This entry follows a search among 14 crystals that contain magnesium for a band gap of 4.23 eV, to within 0.10 eV. Each candidate was calculated in turn with PBE0@PBE in GPAW. Be aware that the structures were not relaxed with the same method. The relaxation was done earlier with PBEsol.

Below are the candidates with their mean atomic mass, a property known in advance.

```
candidate    structure  mean atomic mass (u)
Mg2SiGeN4           Pc                    26
MgZnO2          P4/mmm                    30
MgGeN2          Pna2_1                    31
MgCdC2O6           R-3                    26
Mg6SeS5           P3m1                    32
MgSiO3            C2/m                    20
Mg5TeS4           I4/m                    38
MgZn2CdTe4          Pm                    97
MgZnO2           P-4m2                    30
Mg4TeO7          F-43m                    28
MgGeN2            P3m1                    31
MgZn8CdSe10         Pm                    72
SrMgO2          P4/mmm                    36
BaMg3S4          Pm-3m                    42
```

Within crystals that contain magnesium, the mean atomic mass and the band gap have mostly moved in opposite directions in earlier results: a higher mean atomic mass, a smaller band gap. That helps decide where to look.

1. The first candidate is BaMg3S4, whose band gap comes out at 2.83 eV.
2. That is too low, so a crystal with a lower mean atomic mass comes next: MgSiO3, with a mean atomic mass of 20 u. It gives 7.31 eV.
3. Drawing a straight line through the two most recent results gives a mean atomic mass of roughly 35 u. Among those left, SrMgO2 (36 u) is nearest, and its result is 4.18 eV.

That settles it: SrMgO2 gives 4.18 eV, close enough to 4.23 eV, after three runs.